The aim is to find the biaxial strain in the (001) plane at which the mean nearest-neighbour distance of CoNi2S4 (spinel) reaches 2.1196 Å, to within 0.0020 Å. The mean nearest-neighbour distance is calculated with PBEsol in the unnamed code. Calculations are available only at the following settings: -2.4, -1.2, 0, +1.2 and +2.4 %.

The search begins at 0 %, which gives 2.1441 Å.

It is known that stretching a crystal usually moves its atoms apart. With the current value too high, the next run therefore uses −1.2 % and returns 2.1316 Å.

A linear estimate from the last two runs puts the target at about −2.4 %. The closest setting available is −2.4 %, and it gives 2.1204 Å.

This meets the target: at −2.4 % the value is 2.1204 Å.